A series of CHGNet 0.3.0 calculations in the chgnet package was undertaken to establish the biaxial strain in the (001) plane at which the volume per atom of K2ReBr6 (Fm-3m) lies within 0.03 Å³ of 33.48 Å³. It should be noted that results can be obtained only at -1.2, 0, +1.2 and +2.4 %.

The initial run was made at -1.2 % and produced 32.83 Å³. The value obtained so far is too low. Since stretching a crystal usually gives it more volume, the next run was made at +1.2 %, which gives 33.34 Å³. A linear estimate from the last two results places the target at about +1.9 %. The run was made at +2.4 %, the closest setting available, and yielded 33.48 Å³. The search is therefore complete, having required three runs in total.

The following table records each of these runs in the sequence in which it was performed.

| strain (%) | volume per atom (Å³) |
|---|---|
| -1.2 | 32.83 |
| 1.2 | 33.34 |
| 2.4 | 33.48 |